We seek the biaxial strain in the (001) plane for which the calculated minimum direct gap of WMoSe2S2 (Pm) equals 1.631 eV within 0.010 eV. All runs use HSE06@PBE in GPAW 26.7.0. The structures used here come from an earlier relaxation with PBE+D3(BJ). For this question, the available settings are -4.5, -3, -1.5 and 0 % only.

We begin at 0 %, which yields 1.913 eV. An extreme setting was used first, and the value it produced is above the target. Because no setting lies further out, the search proceeds inward to −3 %, which gives 1.725 eV. The last two results, joined by a straight line, meet the target at about −4.5 %. At −4.5 %, the available setting closest to this, the result is 1.628 eV. The target is reached within the tolerance after three runs, and the search ends here.